The mean nearest-neighbour distance of InAlN2 (I-42d) should come to 1.917 Å, within 0.002 Å. I searched for the thickness of a film with (110) faces that does this, using PET-OMAD-S in UPET. We can only run it at 5, 6.6, 8.3 and 10 Å.

I began with a run at 10 Å. It came out at 1.923 Å.

My first run was at an end of the range. The value came out too high. That leaves settings on one side only, so I moved to 8.3 Å. It gives 1.917 Å.

This lies within the tolerance of the target. The search took two runs.